For TaMn6Al3As3 (P-6m2), we look for the biaxial strain in the (0001) plane at which the maximum atomic spin moment equals 1.88 μB to within 0.01 μB. Each run uses PBEsol in Quantum ESPRESSO. Calculations can be done at -3.6, -2.4, -1.2 and 0 % only, which sets the resolution of the answer.

Starting from 0 %, the calculation returns 1.94 μB. Run one was made at the edge of the available settings. Its value was too high, which leaves settings on one side only. Setting -1.2 % comes next and gives 1.88 μB. With this, the target is met and the search is complete.